CuAg5Sn2 (Pm): finding the right shear strain between [001] and [010] for a target mean nearest-neighbour distance

Goal for CuAg5Sn2 (Pm): find the shear strain between [001] and [010] at which its mean nearest-neighbour distance reaches 2.8420 Å, within 0.0007 Å. We calculate this with PBEsol in the unnamed plane-wave code. The available settings are limited to 0, +1.12, +2.25 and +3.38 %, and the answer must be sought among these.

The first run, at 0 %, gives 2.8492 Å.

Since the first run already used an extreme setting and its value was too high, the search can only move one way. +1.12 % is next and gives 2.8481 Å.

Good direction, too small a step. Going further to +2.25 % gives 2.8423 Å.

This falls within the tolerance of the target, and the search ends after three runs.